# Picking one of the crystals of two elements by its transverse speed of sound

The task is to find a crystal with a transverse speed of sound of 3.4 km/s among 10 crystals of two elements. A result within 0.1 km/s counts. We run PET-OMat-S in UPET, one candidate at a time. Below is the known mean atomic mass of each candidate.

| candidate | mean atomic mass (u) |
|---|---|
| BePd (CsCl type) | 58 |
| Y2O3 (P-4m2) | 45 |
| ScCu (CsCl type) | 54 |
| LuN (rock salt) | 94 |
| Si3C (Imm2) | 24 |
| Ge5C3 (P-43m) | 50 |
| Nb2Cu3 (P4/nmm) | 75 |
| Al7Pt (R-3m) | 48 |
| CaPd (CsCl type) | 73 |
| Fe2Pd (Fmmm) | 73 |

Here a rule from crystals of two elements helps. As the mean atomic mass goes up, the transverse speed of sound mostly goes down in these crystals. We choose accordingly. We start with Fe2Pd. The result is 1.5 km/s. With the result below the target, the search moved to Y2O3, whose mean atomic mass is lower at 45 u, and obtained 3.5 km/s. This crystal meets the target, 3.4 km/s, and we stop after two runs.